We search 15 crystals of space group Imm2 for a formation energy of 0.1604 eV/atom, within 0.0400 eV/atom, calculating one candidate at a time with SCAN in VASP.

The following table gives each candidate with its mean nearest-neighbour distance, taken from earlier calculations.

```
candidate	mean nearest-neighbour distance (Å)
Ga3Sb2P	2.462
YGa3InN5	2.141
TaMoN2	2.177
GaIn2SbAs2	2.552
Si4Ge5Sn	2.418
In3Sb2P	2.648
GeSn2Pb3	2.820
AlGaInAs3	2.489
Ge9Sn	2.477
TaNbN2	2.225
Ge5SnPb4	2.711
TaVP2	2.425
TiVP2	2.416
SiGe9	2.437
AlIn4AsP4	2.509
```

Among crystals of space group Imm2, a larger mean nearest-neighbour distance has mostly gone with a higher formation energy in earlier results, and the search uses this as a guide.

For the first candidate, SiGe9, the formation energy comes out as 0.0071 eV/atom.

This lies below the target. With its larger mean nearest-neighbour distance of 2.509 Å, AlIn4AsP4 is calculated next and gives -0.3950 eV/atom.

Against the rule of thumb, the value for AlIn4AsP4 departs from the target. The mean nearest-neighbour distance is therefore only a partial guide, and the search continues. Being below the target, this calls for a larger mean nearest-neighbour distance. Ge5SnPb4, at 2.711 Å, gives 0.1786 eV/atom.

With a result inside the tolerance, this is the crystal sought, found after three runs.